We looked for the strain along [111] under uniaxial stress at which the mean nearest-neighbour distance of AlN (rock salt) comes to 2.0428 Å, allowing a tolerance of 0.0008 Å. Each run used SevenNet-l3i5 in SevenNet. Bear in mind that we can only look at -1, 0, +1 and +2 %, since those are the settings for which runs can be done here.

A first calculation at 0 % yields 2.0318 Å. The value so far is too low. Since stretching a crystal usually moves its atoms apart, the next setting to try is +1 %, which gives 2.0370 Å.

From the last two runs, a linear estimate places the target at about +2.1 %. At +2 %, the closest available setting, the result is 2.0425 Å. That is close enough to the target of 2.0428 Å, and the search ends.